# Exercise: the biaxial strain in the (111) plane that gives TiCoSb (half-Heusler) a chosen volume per atom

The volume per atom of TiCoSb (half-Heusler) is to reach 16.58 Å³, within 0.05 Å³, by a suitable choice of biaxial strain in the (111) plane. Calculations with PET-OMat-S in UPET find it. The search is restricted to -2.4, -1.2, 0, +1.2 and +2.4 %, since no other settings can be run.

The first run, at +1.2 %, gives 17.28 Å³. So far the result is too high, and stretching a crystal usually gives it more volume. This points to 0 %, which gives 17.04 Å³.

Drawing a straight line through the last two points puts the target near -2.3 %. We run the nearest setting, -2.4 %, and get 16.58 Å³. The result meets the target 16.58 Å³ within the tolerance, so no further run is needed.